The question is which of 14 crystals of space group C2/m reaches a formation energy of -1.490 eV/atom, within 0.080 eV/atom. Each candidate is calculated in turn, with revPBE in SIESTA.

For each candidate, earlier calculations provide the volume per atom. These values are listed below.

```
candidate   volume per atom (Å³)
Mn4ZnO8                     11.6
Zn5Te4Se                    23.5
MgSiO3                       9.7
Mg2ZnCd3O6                  12.0
Zr5C2N3                     12.7
Ta4Co7Ag                    13.6
Co2NiS4                     14.7
FeNiO2                       9.9
Mn4CdO8                     12.7
Y2AlSi2Sn                   21.6
VCo4Mo                      12.1
ZnCd5O6                     13.4
VNi4Mo                      12.1
ZnSiO3                      10.0
```

Earlier data on crystals of space group C2/m: volume per atom and formation energy mostly rise together. So a larger volume per atom points to a higher formation energy. This guides the selection.

The first candidate, ZnCd5O6, gives -0.998 eV/atom.

The last result is too high, so the search moves to a smaller volume per atom. Mn4ZnO8 (11.6 Å³) gives -1.656 eV/atom.

This is too low. The next choice is Zr5C2N3, whose volume per atom is larger, at 12.7 Å³. It gives -1.530 eV/atom.

It meets the target of -1.490 eV/atom within the tolerance. The search stops after three runs.